Among 8 crystals of space group R-3, we looked for one with a band gap of 3.78 eV, within 0.20 eV. The band gap was calculated with G0W0@PBE in VASP, candidate by candidate. We did not relax the structures here. That had been done earlier with PBEsol. The mean atomic mass did not need calculating. It was known for all candidates, as follows.

```
candidate  mean atomic mass (u)
Al2O3                        20
Ba2LaTaO6                    69
ScAlO3                       24
Na2MoSnO6                    36
ZnCdC2O6                     30
MgSiO3                       20
Li2VSbO6                     28
CaSnB2O6                     28
```

For crystals of space group R-3, earlier data linked mean atomic mass and band gap. A higher mean atomic mass mostly came with a smaller band gap. That guided which candidate we tried.

We started with ScAlO3. It gave 7.06 eV. Above the target. A crystal with a higher mean atomic mass was needed. We took Na2MoSnO6 (36 u), which gave 3.66 eV. This crystal met the target of 3.78 eV. The search ended.